**Screening crystals that contain antimony for a desired effective electron mass**

Which of 12 crystals that contain antimony has an effective electron mass of 0.17 mₑ, within a tolerance of 0.02 mₑ? To answer this, the effective electron mass of individual candidates is calculated in turn with LAK in VASP.

The band gap of each candidate is known from earlier calculations and is listed in the following table.

| candidate | structure | band gap (eV) |
|---|---|---|
| Al3GaSbAs3 | Ima2 | 1.0 |
| BaTaSbO6 | F-43m | 3.4 |
| AlBSbP | P3m1 | 1.2 |
| Ca2BiSbO6 | C2/m | 3.1 |
| Al5Sb3As2 | I-4m2 | 1.4 |
| Ga4Sb2AsP | P-42m | 0.4 |
| Al3Sb2As | P3m1 | 0.9 |
| Ca3SbAs | Pmm2 | 1.2 |
| KBeSb | P6_3/mmc | 1.2 |
| TaPbSbO6 | F-43m | 3.6 |
| NaSbO3 | R-3 | 3.7 |
| ScSbO4 | Cmmm | 2.5 |

As earlier results for crystals that contain antimony show, those with a larger band gap mostly have a larger effective electron mass as well, and this relationship informs the order in which candidates are examined.

For ScSbO4, the first crystal considered, the effective electron mass comes out as 0.37 mₑ.

The result is above the target, which points to a crystal with a smaller band gap. For Al5Sb3As2, with a band gap of 1.4 eV, the value obtained is 0.18 mₑ.

With this result, the crystal sought has been found, the target of 0.17 mₑ having been met after two runs.